## The transverse speed of sound we want: a search through crystals of three elements

Among 9 crystals of three elements, I look for one with a transverse speed of sound of 4.13 km/s, within 0.08 km/s, calculating one candidate at a time with HSE06 in the unnamed plane-wave code. For each candidate, the mean atomic mass is already known. The table gives it.

```
candidate  structure  mean atomic mass (u)
Al2CdTe4       P-42m                  96.7
AlCo2Ge2       P-3m1                  58.0
Al5InP6         C222                  36.3
Nb6CN2         P-31m                  66.4
Nb4CN3          Fmm2                  53.2
Zr2N2O        I4/mmm                  45.3
NiSiGe        P4/mmm                  53.1
Zr2TeSe         Amm2                  97.3
CdPb3S4        Pm-3m                 107.8
```

I let earlier results for crystals of three elements guide the choice. In those, the transverse speed of sound is mostly lower where the mean atomic mass is higher. First comes Nb6CN2. Its transverse speed of sound is 4.04 km/s. That is too low, so I take a crystal with a lower mean atomic mass next: AlCo2Ge2, whose mean atomic mass is 58.0 u. It gives 3.14 km/s. AlCo2Ge2 goes the wrong way, contrary to the rule of thumb. The mean atomic mass alone does not decide the result. Since the result lies below the target, I pick Al5InP6, whose mean atomic mass is lower at 36.3 u. It gives 4.11 km/s. That is within the tolerance, so this is the crystal the search was for.